At what biaxial strain in the (0001) plane does the mean nearest-neighbour distance of LiTaO3 (R-3c) reach 2.0120 Å, within 0.0030 Å? Calculations with r2SCAN in VASP 6.6.1 are used to answer this. Runs can be performed only at 0, +1.5, +3 and +4.5 %.

At 0 %, the starting point, the result is 1.9678 Å.

The search has so far produced a value that is too low. Because stretching a crystal usually moves its atoms apart, it proceeds to +1.5 %, where the result is 1.9963 Å.

A linear estimate from the last two results places the target near +2.3 %. The closest setting that can be used is +3 %, which yields 2.0119 Å.

That result lies within the tolerance, and the search is complete.

The complete sequence of runs is tabulated below.

\begin{tabular}{lr}
\hline
strain (\%) & mean nearest-neighbour distance (Å) \\
\hline
0 & 1.9678 \\
1.5 & 1.9963 \\
3 & 2.0119 \\
\hline
\end{tabular}